### How the biaxial strain in the (110) plane is chosen to give CaC2 (I4/mmm) a wanted density

Here it is shown how the biaxial strain in the (110) plane can be found at which the density of CaC2 (I4/mmm) equals 2.39 g/cm³ to within 0.01 g/cm³. Each run is a calculation with PBEsol in VASP. It should be kept in mind that runs are possible at -3.6, -2.4, -1.2 and 0 % and at no other settings.

The search is started at 0 %, where 2.29 g/cm³ is obtained.

So far the result is too low. It is known that stretching a crystal usually lowers its density. Accordingly, −2.4 % is tried next, and 2.39 g/cm³ is obtained. The required accuracy has been reached, and the search is finished with two runs.